**Dependence of the minimum direct gap of Al6GaP7 (Cm) on the biaxial strain in the (010) plane**

For Al6GaP7 (Cm), the biaxial strain in the (010) plane is varied until the calculated minimum direct gap equals 2.954 eV within 0.040 eV. All runs use PBE0 in the unnamed plane-wave code. The crystal structures were relaxed beforehand with a different method, r2SCAN. Calculations are available only at the settings -3, -2, -1 and 0 %.

Starting at 0 %, the calculation produces 3.305 eV. First run: extreme setting, value too high. Only the settings on one side remain, so -2 % comes next. Result: 3.027 eV.

The last step went in the right direction but not far enough, so the next run is made further on, at -3 %. It gives 2.847 eV. No available setting meets the tolerance. The settings -3 % and -2 % are neighbours, and the target of 2.954 eV lies between their results, but neither result is close enough. The closer of the two is -2 %, with 3.027 eV. A straight line between the two results reaches the target at about -2.4 %.